## Screening of sheets that contain platinum for a target band gap

This search looked for a crystal among 14 sheets that contain platinum with a band gap of 0.65 eV, within 0.05 eV. The band gap was computed one candidate at a time, with rev-vdW-DF2 in VASP 6.6.1.

Earlier calculations had given the mean nearest-neighbour distance for each candidate, as shown in the following table.

<table>
<tr><th>candidate</th><th>form</th><th>mean nearest-neighbour distance (Å)</th></tr>
<tr><td>NiPtO4</td><td>single layer</td><td>1.92</td></tr>
<tr><td>TiPtTeSe3</td><td>2 layers</td><td>2.52</td></tr>
<tr><td>TiPtTe2Se2</td><td>2 layers</td><td>2.58</td></tr>
<tr><td>ZrPtSe2S2</td><td>single layer</td><td>2.48</td></tr>
<tr><td>PtSnP2Se6</td><td>single layer</td><td>2.30</td></tr>
<tr><td>PtO2</td><td>3 layers</td><td>2.05</td></tr>
<tr><td>HfPtTeSe3</td><td>single layer</td><td>2.58</td></tr>
<tr><td>Pt4Se7S</td><td>2 layers</td><td>2.49</td></tr>
<tr><td>Pt2SnSe4S2</td><td>single layer</td><td>2.48</td></tr>
<tr><td>PtSn2Se5S</td><td>single layer</td><td>2.58</td></tr>
<tr><td>PtS2</td><td>3 layers</td><td>2.40</td></tr>
<tr><td>TaPtTe5</td><td>2 layers</td><td>2.74</td></tr>
<tr><td>PtSnS4</td><td>single layer</td><td>2.43</td></tr>
<tr><td>PtSeS</td><td>4 layers</td><td>2.46</td></tr>
</table>

Since earlier results for sheets that contain platinum mostly paired a larger mean nearest-neighbour distance with a smaller band gap, this was used to decide which candidate to try. I started with PtSeS, which gave 0.18 eV. The value was too low. The next candidate therefore had a smaller mean nearest-neighbour distance: PtSnP2Se6, with 2.30 Å, which gave 0.98 eV. A linear estimate based on the last two results gave a mean nearest-neighbour distance of about 2.37 Å. The closest remaining candidate, PtS2 at 2.40 Å, gave 0.67 eV. This matched the target of 0.65 eV, and the search was stopped.